We ask at which biaxial strain in the (100) plane the in-plane stress of FeNiW4B4 (C2/m) reaches -9.473 GPa, within 2.000 GPa. We answer this with MACE-MPA-0 calculations in MACE 0.3.16. Calculations are available only at -3, -1.5, +1.5 and +3 %.

We begin with -3 %, which gives -21.947 GPa. The current result is too low. It is known that more stretching needs more tensile stress. This points to +1.5 %, which yields 9.301 GPa.

Fitting a straight line to the last two points gives roughly -1.2 %. The nearest setting we can use is -1.5 %. It returns -10.483 GPa. This agrees with the target within the tolerance, and the search ends.